The electron affinity of Al2AsP (R3m) as a function of thickness of a film with (11-20) faces

The question is this. At which thickness of a film with (11-20) faces does the electron affinity of Al2AsP (R3m) reach 4.73 eV, within 0.02 eV? We answer it with calculations using PBEsol in Quantum ESPRESSO 7.5. Only a fixed set of settings can be run: 5.9, 9.9, 13.8 and 17.7 Å.

The first run, at 13.8 Å, gives 4.67 eV. We are below the target so far. To learn which way to go, we calculate at 9.9 Å as well, which gives 4.72 eV. That is close enough to 4.73 eV, and we can stop here.